The in-plane stress of KTaO3 (cubic perovskite) as a function of biaxial strain in the (001) plane, with a search for a target value

Using PBE in VASP, I searched for the biaxial strain in the (001) plane that gives KTaO3 (cubic perovskite) an in-plane stress of -12.49 GPa, within 1.00 GPa. I could only run the calculations at -2.4, -1.2, +1.2 and +2.4 %.

The first run, at -1.2 %, gives -5.98 GPa. Because more stretching needs more tensile stress and the current value is too high, the next setting to try is -2.4 %. It gives -12.86 GPa. This is within the tolerance, so I stopped after two runs.